**Locating the target formation energy in a screen of crystals of space group Pm that contain phosphorus**

This report tracks a search among 12 crystals of space group Pm that contain phosphorus for a formation energy of −0.28 eV/atom within 0.02 eV/atom, using PBEsol in VASP 6.6.1, one candidate per run. The mean nearest-neighbour distance of each candidate is known from earlier calculations:

| candidate | mean nearest-neighbour distance (Å) |
|---|---|
| AlGa3Sb3P | 2.5101 |
| Al2GaBP2N2 | 1.8685 |
| AlGaInP3 | 2.3879 |
| In4Sb2AsP | 2.6446 |
| Ga4Sb2AsP | 2.4510 |
| Al4As3P | 2.4158 |
| Ga3SbAsP | 2.4244 |
| Al4Sb2AsP | 2.4740 |
| Al3GaP2N2 | 2.0210 |
| Ga3InAs2P2 | 2.4123 |
| Ga3In3Sb5P | 2.6164 |
| Na6Mn2AsPC2O14 | 1.7227 |

In earlier results for crystals of space group Pm that contain phosphorus, the formation energy is mostly higher where the mean nearest-neighbour distance is larger. This is used to pick candidates. The first candidate is Ga4Sb2AsP, with a formation energy of −0.20 eV/atom. The result is above the target, so the next candidate has a smaller mean nearest-neighbour distance. Ga3InAs2P2, at 2.4123 Å, gives −0.28 eV/atom. This crystal fits the target within tolerance, so the search stops here.